At what biaxial strain in the (001) plane would the in-plane stress of SiO2 (C222_1) reach -1.3 GPa, within 0.1 GPa? Calculations with MACE-MPA-0 in MACE were used to find out. Only a fixed set of settings was available for the simulations: -2, -1, +1 and +2 %.

A first calculation at +1 % yielded 0.7 GPa.

The value so far was too high. Since more stretching needs more tensile stress, the next run used -2 %, which gave -1.3 GPa.

That settled it. The result lay within the tolerance, and two runs had been enough.